### Finding the biaxial strain in the (100) plane that gives TiGeO4 (Cmmm) the wanted in-plane stress

My target is an in-plane stress of -6.090 GPa for TiGeO4 (Cmmm), with a tolerance of 1.000 GPa. I vary the biaxial strain in the (100) plane and calculate each setting with PW91 in GPAW. My runs are restricted to -2, -1, +1 and +2 %.

I started at +1 %, which gives 5.278 GPa. The value so far was too high. Since more stretching needs more tensile stress, I moved to -2 %, on the side this points to, and obtained -12.690 GPa. Fitting a line to the last two runs puts the target at about -0.9 %, so I went to -1 % as the nearest setting. It gives -6.038 GPa. With that, the target of -6.090 GPa is met within the tolerance, after three runs in total.

I have collected every run mentioned above in the following table, in the order in which I made them.

| strain (%) | in-plane stress (GPa) |
|---|---|
| 1 | 5.278 |
| -2 | -12.690 |
| -1 | -6.038 |